Which of 11 crystals of space group C2/m that contain oxygen has a density of 3.785 g/cm³, within 0.200 g/cm³? To answer this, we run r2SCAN calculations in the unnamed plane-wave code, one candidate at a time. Before the search, we collect the known mean atomic mass of every candidate in a table.

<table>
<tr><th>candidate</th><th>mean atomic mass (u)</th></tr>
<tr><td>Cu2Ag2TeO6</td><td>51.5</td></tr>
<tr><td>Ce3ZrO8</td><td>53.3</td></tr>
<tr><td>Na3LiH8Cl4O4</td><td>14.5</td></tr>
<tr><td>CaMg2Hg3O6</td><td>65.5</td></tr>
<tr><td>Ce3HfO8</td><td>60.6</td></tr>
<tr><td>ZrSnO4</td><td>45.7</td></tr>
<tr><td>LaCO</td><td>55.6</td></tr>
<tr><td>Zn3SnO4</td><td>47.4</td></tr>
<tr><td>Ca3Nb2O8</td><td>33.4</td></tr>
<tr><td>GaInAu2O4</td><td>80.3</td></tr>
<tr><td>Ce3TiO8</td><td>49.7</td></tr>
</table>

Among crystals of space group C2/m that contain oxygen, a higher mean atomic mass mostly goes with a higher density, according to earlier results. This guides which candidate I pick next. The first candidate is Ce3ZrO8, and its density is 6.926 g/cm³. This is above the target, so we pick a crystal with a lower mean atomic mass next: Ca3Nb2O8, with a mean atomic mass of 33.4 u. It gives 3.804 g/cm³. The result falls within the tolerance, so this is the crystal the search is after.